**ZnS (wurtzite): setting the elastic constant C33 by biaxial strain in the (0001) plane**

We want to know at what biaxial strain in the (0001) plane the elastic constant C33 of ZnS (wurtzite) comes to 138.1 GPa, give or take 1.0 GPa. To find out, we run PBEsol in Quantum ESPRESSO. Calculations are limited to this set: 0, +1, +2 and +3 %.

The first setting is 0 %, which gives 150.6 GPa. The first run, at the outermost setting, gave a value that is too high. With that, the search can only move in one direction. Next comes +1 %, with a result of 143.9 GPa. From the last two runs, a linear estimate puts the target at roughly +1.9 %. We run at +2 %, as close as we can get, and obtain 137.4 GPa. That is close enough to 138.1 GPa, and the search ends after three runs.